The aim is to identify, among 9 point defects in crystals that contain niobium, a crystal whose defect formation energy is 5.45 eV within 0.20 eV. Candidates are calculated sequentially with PBEsol, using VASP. Earlier calculations give the following values of maximum shift of a host atom for the candidates.

```
candidate,crystal structure,defect,max. shift of a host atom (Å)
HfNb2CN2,P-3m1,"Nb-on-Hf antisite, cell of 24 atoms",0.082
Li2NbBiO6,R3,"Li vacancy (site 2 of 2), cell of 39 atoms",0.216
TaNbAl6,C2/m,"Al vacancy (next to 8 Al, 1 Nb and 3 Ta), cell of 23 atoms",0.147
Na2TaNbO6,R-3,"Na-on-Nb antisite, cell of 40 atoms",0.359
K2TaNbO6,P4/mmm,"Li interstitial, cell of 31 atoms",0.284
Nb2CN,P3m1,"N-on-C antisite, cell of 36 atoms",0.068
HfTiNb2Si4,R3m,"Si vacancy (next to 3 Hf and 3 Ti), cell of 31 atoms",0.071
TaNbRu6,P4/mmm,"Nb vacancy, cell of 31 atoms",0.115
Zr3NbC4,R-3m,"C interstitial, cell of 33 atoms",0.345
```

Earlier results show that for point defects in crystals that contain niobium the defect formation energy is mostly higher when the maximum shift of a host atom is larger. The choice of candidates follows this trend. The first candidate is the Si vacancy in HfTiNb2Si4, with a calculated defect formation energy of 1.94 eV. This is below the target, so a crystal with a larger maximum shift of a host atom is taken next: the Al vacancy in TaNbAl6, with a maximum shift of a host atom of 0.147 Å. It gives 2.82 eV. With the value too low, the next choice is the Li vacancy in Li2NbBiO6, whose maximum shift of a host atom of 0.216 Å is larger. The calculation gives 5.43 eV. This meets the target: the Li vacancy in Li2NbBiO6 gives 5.43 eV, after three runs.